The task is to find the pressure that brings the volume per atom of GaN5O14 (I-4) to 11.177 Å³, within 0.100 Å³. Each run is an r2SCAN+D3(BJ) calculation in VASP. Only the settings 0, 1.5, 3 and 4.5 GPa are open to us.

The search starts at 4.5 GPa, which gives 10.216 Å³. At this point the value is too low. A known fact helps here: pressure lowers the volume per atom. It points the search toward 3 GPa. The value for 3 GPa is 10.611 Å³. A linear estimate from the last two runs points to about 0.9 GPa. The closest setting we can use is 1.5 GPa. The result there is 11.177 Å³. This falls within the tolerance. No further runs are needed.